## Search for the strain along [1-100] under uniaxial stress that sets the phonon-limited hole mobility at 300 K across the stress of InN (wurtzite)

Using r2SCAN in VASP, runs at several settings of the strain along [1-100] under uniaxial stress are made until the phonon-limited hole mobility at 300 K across the stress of InN (wurtzite) lies within 3.0 cm²/(V s) of 92.5 cm²/(V s). Mobilities combine HSE06 bands (VASP) with GGA electron–phonon couplings (Quantum ESPRESSO). Calculations are available only at -1.5, 0, +1.5 and +3 %.

At 0 %, the first run yields 52.8 cm²/(V s). The result is too low. With only one point the direction is unknown, so the next run is at -1.5 %, giving 51.8 cm²/(V s). This step was in the wrong direction. Going to +1.5 %, on the opposite side, gives 92.4 cm²/(V s). This meets the target of 92.5 cm²/(V s) within the tolerance, and no further runs are needed.